At which pressure does the change in volume per atom of BeTe (zinc blende) come to −1.560 %, within 0.100 %? To answer this, PBEsol calculations are run in VASP at several settings. The set of settings for which runs can be carried out is fixed to 0.5, 1, 1.5 and 2 GPa.

At 0.5 GPa, the first calculation gives −0.805 %. Because the first run was made at an extreme setting and came out too high, every remaining choice lies on one side of it. The workflow therefore moves to 1 GPa, and this run returns −1.586 %. This result is within the tolerance, so the search ends here. From an interpolation between the calculated runs, the value of exactly −1.560 % corresponds to about 0.983 GPa.